SiO2 (P6_322): setting the effective hole mass by changing the share of Si replaced by Ge

The target is an effective hole mass of 2.36 mₑ for SiO2 (P6_322), with a tolerance of 0.04 mₑ. The share of Si replaced by Ge is varied, and each setting is calculated with PBE in CP2K. Only the values 0, 25, 50, 75 and 100 % can be sampled in the calculations.

A first run at 75 % yields 2.24 mₑ. The value is too low. With one run, the direction is not yet known. A second run at 50 % gives 2.09 mₑ.

From a straight line through the last two points, the target lies at about 95 %. The run at 100 % gives 2.39 mₑ. The value is within the tolerance. No further runs are needed. The search took three runs.

Below is the full list of runs, in the order in which they were made.

```
share replaced (%)  hole mass (mₑ)
75                            2.24
50                            2.09
100                           2.39
```